### Selection of crystals that contain arsenic by effective electron mass

Calculations with PBEsol in VASP 6.6.1 are used to search 15 crystals that contain arsenic for an effective electron mass of 0.308 mₑ, within 0.010 mₑ. One candidate is calculated at a time. Values of the minimum direct gap from earlier calculations are available for all candidates and are tabulated below.

| candidate | structure | minimum direct gap (eV) |
|---|---|---|
| Al5In3Sb4As2P2 | Cm | 0.455 |
| Al2Ga2SbAsP2 | Cm | 0.505 |
| Sr3AsCl3 | Pm-3m | 1.482 |
| Rb4ZnAsP | R3m | 0.845 |
| MgCdAs2O7 | C2 | 2.472 |
| Al2Ga3InAs6 | Cm | 0.497 |
| Ga7As3P4 | R3m | 0.928 |
| RbSr2AsBr2 | P-6m2 | 0.505 |
| LiInAsCl | R3m | 0.886 |
| Cs4AsF | R-3m | 0.495 |
| AlGa3InAs4P | Cm | 0.518 |
| CaAlAsO | P6_3mc | 2.305 |
| Al3InAs4 | R3m | 0.918 |
| InAsO4 | I4_1/a | 1.387 |
| BaCa2AsP | P4mm | 1.812 |

Among crystals that contain arsenic, a larger minimum direct gap has in earlier results mostly gone with a larger effective electron mass. The choice of candidates is guided accordingly.

1. The initial candidate is Al2Ga2SbAsP2, which gives 0.135 mₑ.
2. To raise the result, the next crystal has a larger minimum direct gap: InAsO4, at 1.387 eV. Its calculation gives 0.188 mₑ.
3. The result lies below the target, so CaAlAsO is taken next because of its larger minimum direct gap of 2.305 eV. It gives 0.308 mₑ.

The search is therefore complete, with this crystal as the result after three runs.